We searched for the strain along [100] under uniaxial stress at which AlGaInN3 (Cm) had a uniaxial stress of 5.05 GPa, allowing a deviation of 0.60 GPa. All runs used PBE in VASP 6.6.1. We restricted ourselves to -2.4, -1.2, +1.2 and +2.4 %, because no calculations could be carried out at any other setting.

We began with a run at -1.2 %, which gave -2.80 GPa. At this point the value was too low. We knew that more stretching needs more tensile stress, so we chose +2.4 % as the next setting, on the side that this pointed to. It gave 5.44 GPa. That was close enough, and the search ended here.